At what strain along [001] under uniaxial stress does NbH2 (fluorite) reach a transverse strain of 0.413 %, to within 0.080 %? Calculations with r2SCAN in the unnamed code can settle this. Only the following settings are available for the runs: -2.4, -1.2, +1.2 and +2.4 %.

The run at +2.4 % is the starting point, and it yields -0.771 %.

The value so far is too low. Since a crystal that is stretched in one direction usually shrinks across it, the next setting to try is -1.2 %, and that gives 0.394 %.

That meets the target within the tolerance, and the search ends here.